Using SevenNet-l3i5 in SevenNet, we search for the thickness of a film with (110) faces at which the mean nearest-neighbour distance of InP (zinc blende) comes to 2.5639 Å, allowing a deviation of 0.0010 Å. The calculations cover only the settings 4.2, 8.4, 12.6 and 16.8 Å.

At 4.2 Å, the starting point, the calculation yields 2.5152 Å. The search begins at one end of the available settings. The result lies below the target, which points the search inward. The run with 8.4 Å follows and gives 2.5584 Å. The previous step moves toward the target but stops short of it. A run further on, at 16.8 Å, returns 2.5644 Å. This lies within the tolerance, and the search ends after three runs.